Calculations with PET-MAD-S 1.6 in UPET are used to find the pressure at which ScAlN2 (P-4m2) has an isotopically pure lattice thermal conductivity at 300 K of 94.2 W/(m K). A deviation of up to 0.2 W/(m K) is accepted. The search is limited to the settings 0, 1.5, 3 and 4.5 GPa, since runs are possible there and nowhere else.

Starting at 0 GPa, the calculation gives 90.3 W/(m K).

An end setting was tried first, and the value it gave lies below the target. The remaining candidates are therefore all on one side. 1.5 GPa is next and yields 92.1 W/(m K).

By a linear estimate from the last two runs, the target lies at about 3.3 GPa. The next run uses the nearest setting, 3 GPa, and gives 93.5 W/(m K).

The target is still ahead in the same direction. The next run is at 4.5 GPa. It gives 94.6 W/(m K).

No available setting meets the target. The neighbouring settings 3 GPa and 4.5 GPa give results on either side of 94.2 W/(m K), but both miss the tolerance. Closest is 4.5 GPa, at 94.6 W/(m K). Linear interpolation puts the target at about 4.0 GPa.